### Finding the thickness of a film with (100) faces that gives Mg4ZnO5 (C2/m) a chosen surface energy

Here the surface energy of Mg4ZnO5 (C2/m) should come out at 2.68 J/m², within 0.01 J/m². The unknown is the thickness of a film with (100) faces. We search for it with MACE-MPA-0 runs in MACE. The available settings are 4.3, 8.6, 12.9 and 17.2 Å. No others can be run.

At 12.9 Å, the starting point, the value is 2.56 J/m². This falls short of the target. One result alone does not show the direction, so the next run is at 17.2 Å. It returns 2.52 J/m². That took us further from the target. A run on the other side, at 8.6 Å, gives 2.62 J/m². The value moved towards the target but did not reach it. So we carry on to 4.3 Å. It gives 2.68 J/m². This meets the target of 2.68 J/m². We stop here.

The table below lists every run described above, in the order in which they were made.

| thickness (Å) | surface energy (J/m²) |
|---|---|
| 12.9 | 2.56 |
| 17.2 | 2.52 |
| 8.6 | 2.62 |
| 4.3 | 2.68 |